The goal is a band gap of 2.899 eV, within 0.009 eV, for LuNbSiGeO8 (I-4m2). The setting to adjust is the pressure, and each run uses PBE in VASP 6.6.1. For this exercise, the available settings are limited to 0, 2, 4 and 8 GPa.

Starting at 0 GPa, the result is 2.855 eV. Since the starting setting was an extreme one and its result came out too low, the search can only move in one direction. Trying 2 GPa gives 2.905 eV. The target of 2.899 eV is now met within the tolerance, and the search is complete.